For AlGaB2N4 (R3m), the pressure is varied until the density reaches 4.388 g/cm³ within 0.008 g/cm³. All runs use PET-OMAD-S in UPET. Only the settings 0, 3, 6 and 9 GPa are supported for runs.

Starting at 0 GPa, the run returns 4.335 g/cm³.
The result is too low, and because pressure raises the density, the search moves to 3 GPa. This run gives 4.386 g/cm³.
This is within the tolerance of the target, and the search ends after two runs.